Question: at which biaxial strain in the (001) plane does the effective hole mass of GeO2 (rutile) reach 1.27 mₑ, within 0.01 mₑ? I answer it with r2SCAN+D3(BJ) calculations in VASP. The geometries come from an earlier relaxation with PBEsol. The settings available to me are -1.2, 0, +1.2 and +2.4 %, and no others.

Starting point: 0 %, giving 1.30 mₑ.
Too high. With a single run I cannot tell the direction, so I make a second run at +2.4 %, which gives 1.38 mₑ.
Taking the last two points as a straight line puts the target at roughly -0.9 %, so I go to -1.2 %, the nearest setting. It gives 1.27 mₑ.
The result matches the target of 1.27 mₑ closely enough, so I end the search.

All runs described above are listed below in the order I made them.

| strain (%) | hole mass (mₑ) |
|---|---|
| 0 | 1.30 |
| 2.4 | 1.38 |
| -1.2 | 1.27 |